**Biaxial strain in the plane normal to [111] and the pressure of AgCl (rock salt)**

Calculations with PBEsol in the unnamed plane-wave code are used to determine the biaxial strain in the plane normal to [111] at which AgCl (rock salt) has a pressure of -0.21 GPa, within 0.03 GPa. Because the runs were restricted to -2.5, -2.08, -1.67, -1.25, -0.42, +0.42, +0.83, +1.25, +1.67 and +2.5 %, intermediate settings are not considered here.

For the first run, at -0.42 %, the value obtained is 0.07 GPa. As the result is too high and stretching a crystal lowers the pressure in it, the search moves to +2.5 %. That run gives -0.43 GPa. From a straight line through the latest two points, the target is expected at about +1.22 %. The next run therefore uses +1.25 %, the closest available setting, and yields -0.21 GPa. This lies within the tolerance, and the search ends.